The task is to find which of 12 crystals of three elements has a minimum direct gap of 3.86 eV, within 0.10 eV. The minimum direct gap is calculated for one candidate at a time with optB88-vdW in Quantum ESPRESSO. We did not relax the structures with the same method: that step was done with PBEsol. To guide the choice, here is the mean atomic mass of every candidate, known before the search.

\begin{tabular}{lr}
\hline
candidate & mean atomic mass (u) \\
\hline
Al3GaO6 (R3) & 24.67 \\
HfSn3O8 (Cmmm) & 55.22 \\
NaTaO3 (R3c) & 50.39 \\
Cs2SiF6 (Fm-3m) & 45.32 \\
Mg4ZnO5 (I4/m) & 24.26 \\
Y3ScO6 (R3) & 40.77 \\
Sc3GaO6 (R3) & 30.06 \\
LiTaO3 (R3c) & 47.18 \\
GaAl3As4 (Pmm2) & 56.29 \\
TaNbO5 (Pmn2\_1) & 50.55 \\
GaIn3O6 (R3) & 51.02 \\
ZnCO3 (R-3c) & 25.08 \\
\hline
\end{tabular}

The search is guided by a trend seen in earlier results for crystals of three elements. Those with a higher mean atomic mass mostly have a smaller minimum direct gap. For the first candidate, GaAl3As4, the calculation gives 1.38 eV. The target lies above this result, so the search continues with Y3ScO6, which has a lower mean atomic mass of 40.77 u. It yields 4.73 eV. A linear estimate based on the last two results points to a mean atomic mass of about 44.80 u. The nearest candidate still available is Cs2SiF6, with 45.32 u. It gives 7.18 eV. With Cs2SiF6, the value moved away from the target instead of toward it. The mean atomic mass alone does not decide the outcome, and we continue. Since the value is too high, we pick GaIn3O6, whose mean atomic mass is higher at 51.02 u. The calculation gives 1.49 eV. A straight line through the last two results puts the target at a mean atomic mass of about 48.65 u. Of the candidates left, LiTaO3 comes nearest (47.18 u), and it gives 3.85 eV. Since this matches 3.86 eV within the tolerance, the search ends with this crystal.